This search looks among 9 crystals of three elements for one whose density equals 4.4 g/cm³, within 0.2 g/cm³. Candidates are calculated one after the other with PBE in VASP 6.6.1.

Each candidate's mean atomic mass is already known. The table below lists these values.

| candidate | mean atomic mass (u) |
|---|---|
| La2SnO4 (I4/mmm) | 65.8 |
| CdZnS2 (Pna2_1) | 60.5 |
| ScSb2P3 (P6mm) | 63.6 |
| Mg3CdTe2 (P6/mmm) | 73.4 |
| NaInCd (P-6m2) | 83.4 |
| AlGa3N2 (R-3m) | 44.0 |
| Al3S4I (Pmm2) | 42.0 |
| H3ClO (R3m) | 10.9 |
| Pt2SnSe3 (P-4m2) | 124.3 |

Previous results for crystals of three elements point to a common trend, in which candidates with a higher mean atomic mass mostly have a higher density. This trend is used to pick the next candidate.

For the first candidate, Al3S4I, the calculation gives 2.2 g/cm³. The result is below the target. The search therefore moves to a crystal with a higher mean atomic mass, La2SnO4 (65.8 u), which gives 6.6 g/cm³. The last two results, joined by a straight line, meet the target at a mean atomic mass of about 53.9 u. Of the remaining crystals, CdZnS2 (60.5 u) is closest. It gives 4.4 g/cm³. This crystal is the one that was looked for, so the search ends here.